Determination of the share of Ga replaced by In that sets the density of AlGa5N6 (P31m)

Calculations with r2SCAN in VASP determine which share of Ga replaced by In brings the density of AlGa5N6 (P31m) to 6.50 g/cm³, within 0.04 g/cm³. The settings at which a run can be performed are 0, 20, 60, 80 and 100 %, and no intermediate values are available.

At 20 %, the first calculation yields 5.89 g/cm³. Too low. A second run at 0 % is needed to see which way the value moves. It gives 5.65 g/cm³.

A straight line through the last two runs reaches the target at about 71 %. The nearest available setting is 80 %, which gives 6.40 g/cm³. A straight line through the two latest results gives about 91 %. The nearest setting that can be used is 100 %. It gives 6.49 g/cm³. This is within the tolerance of the target, and the search stops after four runs.